# Searching among crystals with the zinc-blende structure for a target band gap

Which of 12 crystals with the zinc-blende structure has a band gap of 4.5 eV, within 0.1 eV? The band gap is calculated for one candidate at a time with PBE in GPAW. Prior to these calculations, the structures were relaxed with r2SCAN. The mean atomic mass of each candidate is already known and is listed below.

\begin{tabular}{lr}
\hline
candidate & mean atomic mass (u) \\
\hline
InAs & 95 \\
AlN & 20 \\
AlAs & 51 \\
MgSe & 52 \\
CdTe & 120 \\
BN & 12 \\
NbN & 53 \\
HgSe & 140 \\
AgBr & 94 \\
CdO & 64 \\
AgCl & 72 \\
AlP & 29 \\
\hline
\end{tabular}

Among crystals with the zinc-blende structure, a higher mean atomic mass has mostly gone together with a smaller band gap in earlier results, and the choice of candidates is guided by this.

We start with CdTe, which gives 0.7 eV.

The value falls short of the target, so we turn to a lower mean atomic mass and calculate AlN (20 u), which yields 3.3 eV.

This is too low, so a crystal with a lower mean atomic mass comes next: BN, whose mean atomic mass is 12 u. It gives 4.5 eV.

This crystal matches the target of 4.5 eV within the tolerance and is the one that was looked for.